# Screening of crystals of space group P-4m2 for transverse speed of sound

Which of 13 crystals of space group P-4m2 has a transverse speed of sound of 2.13 km/s, within 0.06 km/s? The transverse speed of sound is calculated for one candidate at a time with PBEsol in Quantum ESPRESSO.

The candidates, with their known mean atomic mass:

| candidate | mean atomic mass (u) |
|---|---|
| GaInAs2 | 83.60 |
| CdZnS2 | 60.48 |
| Zn2SO | 44.70 |
| AlGa3P4 | 45.01 |
| Cu2IBr | 83.47 |
| In2PN | 68.66 |
| Zn3CdSe4 | 78.05 |
| Be4Te3Se | 62.23 |
| GaInN2 | 53.14 |
| Al3GaSb4 | 79.71 |
| Be2TeS | 44.42 |
| Al3BP2N2 | 22.71 |
| GaInP2 | 61.62 |

The choice is guided by earlier results for crystals of space group P-4m2, in which the transverse speed of sound is mostly lower where the mean atomic mass is higher.

The first candidate, Be2TeS, gives a transverse speed of sound of 3.51 km/s.

Too high, so the search turns to a higher mean atomic mass, choosing In2PN (68.66 u), which gives 2.48 km/s.

A straight line through the last two results puts the target at a mean atomic mass of about 76.90 u. Of those left, Zn3CdSe4 comes nearest (78.05 u) and gives 2.11 km/s.

This crystal meets the criterion, and the search concludes after three runs.